We wish to identify which of 15 crystals that contain magnesium comes within 0.08 eV/atom of a formation energy of -2.10 eV/atom. Each candidate is calculated separately in the unnamed plane-wave code with PBE.

The following table gives the mean nearest-neighbour distance for every candidate. These values were obtained in earlier calculations.

| candidate | structure | mean nearest-neighbour distance (Å) |
|---|---|---|
| Mg2PbSe2S | P-3m1 | 2.7863 |
| MgZn3Sn2Se3S3 | P31m | 2.5056 |
| Mg6Al3GaO12 | Cm | 1.9426 |
| Mg4Sb2O9 | P-3c1 | 2.0150 |
| MgCdSn2PbS5 | Amm2 | 2.6628 |
| Mg3CdSeS3 | Amm2 | 2.5019 |
| MgCo2O4 | Pmmn | 1.9268 |
| Mg4Zn3O7 | C2/m | 2.1241 |
| MgS2 | P6_3/mmc | 2.2771 |
| MgCoO2 | Pmn2_1 | 1.9814 |
| Mg2TaAlO6 | Fm-3m | 2.0358 |
| MgZn2Te3 | Pmm2 | 2.7018 |
| MgZn4S5 | R3m | 2.3651 |
| MgCu5S6 | Cm | 2.2758 |
| MgHfO3 | Cm | 2.0532 |

Among crystals that contain magnesium, a larger mean nearest-neighbour distance has mostly gone together with a higher formation energy in earlier results. This helps us decide which candidate to try next.

For the first run we choose Mg2TaAlO6, and obtain -2.45 eV/atom.

Because this is too low, the next run is for Mg4Zn3O7, a crystal with a larger mean nearest-neighbour distance (2.1241 Å). It yields -2.08 eV/atom.

This crystal therefore meets the target of -2.10 eV/atom, and the search is complete. It took two runs.